In this exercise we search among 15 films that contain carbon for one whose surface energy is 3.89 J/m² within 0.10 J/m². Each candidate is calculated in turn with PBEsol in VASP. From earlier calculations we have the mean nearest-neighbour distance for each candidate. These values are shown below.

| candidate | crystal structure | film | mean nearest-neighbour distance (Å) |
|---|---|---|---|
| Si2Ge2SnC(100) | Imm2 | 7.5 Å | 2.0832 |
| Rb2CO3(10-11) | P6_3/mcm | 4.1 Å | 1.7977 |
| NbC(110) | rock salt | 11.0 Å | 2.1697 |
| Zr2TaC3(001) | I4/mmm | 13.8 Å | 2.2098 |
| Hf2TiC3(001) | Immm | 19.1 Å | 2.2020 |
| TaWC(11-20) | P3m1 | 4.6 Å | 2.0747 |
| Ti2Al2CN(010) | Imm2 | 8.3 Å | 2.0165 |
| HfC(110) | rock salt | 9.8 Å | 2.2129 |
| CdSiCS(11-20) | P3m1 | 6.7 Å | 2.0107 |
| Ta2MoCN2(010) | Amm2 | 9.1 Å | 2.0179 |
| Ti3CN2(010) | Cmmm | 6.4 Å | 2.0589 |
| SiC7(11-20) | P3m1 | 5.3 Å | 1.4349 |
| TaSiC2(11-20) | R3m | 9.6 Å | 1.9066 |
| LaNi2B2C(100) | I4/mmm | 7.5 Å | 1.8547 |
| CsCSN(100) | Pnma | 15.9 Å | 1.7807 |

Among films that contain carbon, earlier results show that a larger mean nearest-neighbour distance mostly goes with a higher surface energy. This trend helps us decide which candidate to try next. Beginning with Ta2MoCN2(010), we find 3.67 J/m². Since the result is too low, we choose Ti3CN2(010), whose mean nearest-neighbour distance of 2.0589 Å is larger. The calculation gives 1.67 J/m². This time the rule of thumb fails: Ti3CN2(010) lies further from the target than before, so the mean nearest-neighbour distance cannot be all that counts. The search continues. We are below the target and therefore move to a larger mean nearest-neighbour distance. For HfC(110), at 2.2129 Å, we find 3.91 J/m². This crystal is therefore the one we were looking for.